### Finding the biaxial strain in the (0001) plane that gives HfS2 (CdI2 type) a chosen density

We want the biaxial strain in the (0001) plane at which HfS2 (CdI2 type) has a density of 6.340 g/cm³. A deviation of up to 0.020 g/cm³ is acceptable. The calculations use PET-OMat-S+D3(BJ) in UPET 0.3.1. Runs are available only at -2, -1, 0, +1 and +2 %.

We begin at +2 %. The result is 6.061 g/cm³. So far the value is too low. We know that stretching a crystal usually lowers its density. The search therefore moves to +1 %. The result is 6.151 g/cm³. Draw a straight line through the last two results. It meets the target near -1.1 %. We run the nearest setting, -1 %, and get 6.350 g/cm³. The target was 6.340 g/cm³. This result lies within the tolerance, so we stop after three runs.